## Target lattice parameter c of PdPtSi2 (Pmn2_1): determination of the pressure

At which pressure does the lattice parameter c of PdPtSi2 (Pmn2_1) reach 6.03 Å, within 0.01 Å? Calculations with PBE in VASP answer this. The choice of setting is restricted to 0, 3, 6 and 12 GPa.

The first run, at 6 GPa, gives 6.01 Å. So far the value is too low, and pressure usually shortens the lattice parameters. This points to 0 GPa, which gives 6.07 Å.

A straight line through the last two runs reaches the target at about 4.0 GPa. The nearest available setting, 3 GPa, gives 6.04 Å. This meets the target within the tolerance, and no further runs are needed.